Among 11 crystals of space group Pmm2, one with a band gap of 0.739 eV, within 0.100 eV, is wanted. The calculations are done with G0W0@PBE in VASP 6.6.1, candidate by candidate. The crystal structures were relaxed beforehand with PBE, a different method from the one used for these calculations.

For every candidate, the mean atomic mass is already known. It is given in the following table.

| candidate | mean atomic mass (u) |
|---|---|
| Al4SbAs2P | 51 |
| ZnCdTeSe | 96 |
| LiZr2AlO6 | 31 |
| BaCaTi2O6 | 37 |
| Pb2SeS | 131 |
| TiSnPb2O6 | 68 |
| BaPbAsI | 137 |
| Ba2ScTaO6 | 60 |
| TaNb3N4 | 64 |
| Al3Ga3As2P4 | 47 |
| Ca2TaBiO6 | 57 |

In earlier results for crystals of space group Pmm2, the mean atomic mass and the band gap mostly move in opposite directions, so a higher mean atomic mass points to a smaller band gap. This guides the choice.

First, we calculate BaCaTi2O6. The result is 3.776 eV. Since the result is above the target, we look for a higher mean atomic mass. Pb2SeS, at 131 u, gives 0.910 eV. Drawing a straight line through the previous two points, the target should be near a mean atomic mass of 137 u. The nearest remaining candidate is BaPbAsI, at 137 u, which gives 0.763 eV. This result meets the tolerance, so this crystal is the one we wanted.